**Selection by surface energy from films with (11-20) faces**

Candidates are taken from 12 films with (11-20) faces and calculated one by one with VASP at the r2SCAN level, until one has a surface energy within 0.05 J/m² of 1.27 J/m². Table: mean nearest-neighbour distance per candidate, from earlier calculations.

\begin{tabular}{lrrr}
\hline
candidate & crystal structure & film & mean nearest-neighbour distance (Å) \\
\hline
GaInO3(11-20) & R3c & 7.9 Å & 1.94 \\
LiNbO3(11-20) & R3c & 7.7 Å & 1.88 \\
NaYS2(11-20) & R-3m & 9.8 Å & 2.70 \\
GeSn2Te2Se(11-20) & P3m1 & 4.3 Å & 2.76 \\
Hg2TeS(11-20) & R3m & 4.4 Å & 2.56 \\
BaAlSi(11-20) & P-6m2 & 4.3 Å & 2.74 \\
Al2GaSb3(11-20) & P3m1 & 8.7 Å & 2.65 \\
Ag2O(11-20) & CdI2 type & 6.2 Å & 2.23 \\
ZnCdTeSe(11-20) & R3m & 4.3 Å & 2.49 \\
Si2Ge2SnC(11-20) & P3m1 & 7.6 Å & 2.16 \\
NiCuSb2(11-20) & P-3m1 & 14.2 Å & 2.54 \\
YAlO3(11-20) & R-3c & 10.5 Å & 1.93 \\
\hline
\end{tabular}

For films with (11-20) faces, earlier results indicate that the surface energy is mostly lower where the mean nearest-neighbour distance is larger. Candidates are selected accordingly. Candidate 1: NaYS2(11-20), result 0.98 J/m². The result falls short of the target. The next choice, ZnCdTeSe(11-20), has a smaller mean nearest-neighbour distance of 2.49 Å and gives 0.28 J/m². With ZnCdTeSe(11-20), the search moved away from the target, showing that mean nearest-neighbour distance is not all that counts. Since the value is below the target, LiNbO3(11-20) is chosen for its smaller mean nearest-neighbour distance (1.88 Å). Result: 1.32 J/m². The crystal sought has been found, after three runs.